Selecting among crystals of four elements by their minimum direct gaps

The aim is to find, among 10 crystals of four elements, one with a minimum direct gap of 2.1 eV to within 0.1 eV. I compute the minimum direct gap for one candidate at a time using PW91 in GPAW. Before these calculations, I relaxed the crystal structures with a different method, PBEsol.

The following table lists the mean atomic mass of all candidates, which is known beforehand.

| candidate | mean atomic mass (u) |
|---|---|
| TaNb2VO10 (P4mm) | 41.3 |
| BaCaTi2O6 (P4mm) | 36.9 |
| BaTi2PbO6 (Amm2) | 53.6 |
| BaTi2PbO6 (I4mm) | 53.6 |
| Sc2AlGaO6 (P-6m2) | 28.3 |
| CaGaTlN2 (Cm) | 68.4 |
| Al2GaAsP2 (P3m1) | 43.4 |
| HfSnSe2S2 (C2) | 86.5 |
| CsPbIBr2 (P4/mmm) | 125.4 |
| Sr4ZrTi3O12 (Pmmm) | 38.9 |

Earlier results for crystals of four elements show that those with a higher mean atomic mass mostly have a smaller minimum direct gap. I use this trend to guide the choice of the next candidate.

Sc2AlGaO6 is calculated first and gives 3.4 eV. The result exceeds the target. I therefore choose CaGaTlN2, whose mean atomic mass is higher at 68.4 u, and obtain 0.7 eV. A linear estimate from the last two points gives a mean atomic mass of about 47.6 u. I therefore calculate Al2GaAsP2, with 43.4 u the closest remaining, and get 1.7 eV. The last two results, joined by a straight line, place the target at a mean atomic mass of roughly 33.4 u. I take BaCaTi2O6, whose mean atomic mass of 36.9 u is closest, and obtain 2.3 eV. A straight line through the last two results puts the target at a mean atomic mass of about 39.1 u. Of the remaining candidates, Sr4ZrTi3O12 (38.9 u) comes closest and gives 2.2 eV. I therefore take this crystal as the one I was looking for, since its result meets the target within the tolerance. In total I made five runs.